The aim here is to find the biaxial strain in the (0001) plane at which HgTe (P3_221) has an effective hole mass of 0.694 mₑ, within 0.006 mₑ, using PBE calculations in the unnamed code. The workflow supports runs at the following settings only: -2, -1, 0, +1 and +2 %.

At +1 %, the initial run yields 0.732 mₑ.

This is too high, and one run does not show which way to go, so a second run is made at 0 %. It gives 0.695 mₑ. The result is close enough to 0.694 mₑ, and the search stops here after two runs.